Crystals that contain sulfur: locating a crystal with a prescribed band gap

Among 15 crystals that contain sulfur, the aim was to find one with a band gap of 1.506 eV within 0.090 eV. The band gap was calculated for one candidate at a time with PBEsol in FLEUR. All crystal structures had been relaxed with PBE before these calculations.

For all candidates, the mean atomic mass had been determined previously. The values are listed below.

```
candidate          mean atomic mass (u)
NaBiS2 (Fdd2)                      74.0
Cd3TeS2 (P3m1)                     88.2
Pb3SeS2 (I4/mmm)                  127.4
BaCa3S (Pm-3m)                     57.9
SnPbTeS (Pm)                      121.4
Zn2Cd2TeS3 (P3m1)                  72.4
LaS (rock salt)                    85.5
Zn4CdS5 (I-4m2)                    53.4
InAuTeS (R3m)                     117.9
ZnCd3Se3S (Pm)                     83.9
Pb2Te2SeS (C2/m)                  130.1
Na2ZnS2 (Ibam)                     35.1
MgZn3Se2S2 (P3m1)                  55.3
LuSc3S4 (Pm-3m)                    54.8
CaS (rock salt)                    36.1
```

Earlier results for crystals that contain sulfur showed that those with a higher mean atomic mass mostly had a smaller band gap. This guided the choice of candidates.

The initial candidate, BaCa3S, gave a band gap of 0.000 eV. As the last result was too low, the search moved to a lower mean atomic mass and took Na2ZnS2 (35.1 u), giving 2.253 eV. From the last two results, a straight line indicated a mean atomic mass of about 42.7 u. Of the crystals not yet calculated, CaS (36.1 u) was closest and gave 2.266 eV. The result of CaS did not follow the expected trend and moved away from the target. This indicated that the mean atomic mass did not account for everything, and the search proceeded. As the last result was too high, the search moved to a higher mean atomic mass and took LuSc3S4 (54.8 u), giving 0.000 eV. The straight line through the previous two results reached the target at a mean atomic mass of about 42.4 u. Among those left, Zn4CdS5 was nearest, at 53.4 u, and its result was 1.554 eV. This matched the target of 1.506 eV within the tolerance, so this crystal was the one being looked for.